# Setting strain along [0001] under uniaxial stress to reach a chosen volume per atom in Ti4C3 (R3m)

The volume per atom of Ti4C3 (R3m) is to be brought to 11.12 Å³, within 0.01 Å³, by adjusting the strain along [0001] under uniaxial stress. All runs use GFN1-xTB in tblite 0.8.0. Results can be obtained at -2, -1, 0, +1 and +2 %. Intermediate or additional settings are not available.

The run at +2 % returns 11.17 Å³.

At this stage the result is too high. It is known that stretching a crystal usually gives it more volume. The search therefore moves to +1 %, where the value is 11.12 Å³.

The target is thereby reached within the tolerance, which ends the search after a total of two runs.